**Which of the crystals of space group Pnma has the density of states near the Fermi level we want**

Take 8 crystals of space group Pnma. We're looking for a density of states near the Fermi level of 0.80 states/eV per atom, to within 0.02 states/eV per atom. We compute one candidate at a time, with PBE in GPAW.

First, the volume per atom of each candidate. These come from earlier calculations.

```
candidate  volume per atom (Å³)
PdSi                     15.097
FeS                      12.074
GaAu                     18.526
MnP                      12.062
NiB                       8.117
HfSi                     17.236
FeB                       8.031
VAs                      15.391
```

Earlier results on crystals of space group Pnma tell us something. Volumes per atom and densities of states near the Fermi level mostly move in opposite directions there. A larger volume per atom points to a lower density of states near the Fermi level. That guides the search.

1. Let's begin with HfSi. We get 0.22 states/eV per atom.
2. That's below the target. We go for a smaller volume per atom: FeB, with 8.031 Å³. Result: 0.80 states/eV per atom.

This crystal fits. The search ends here.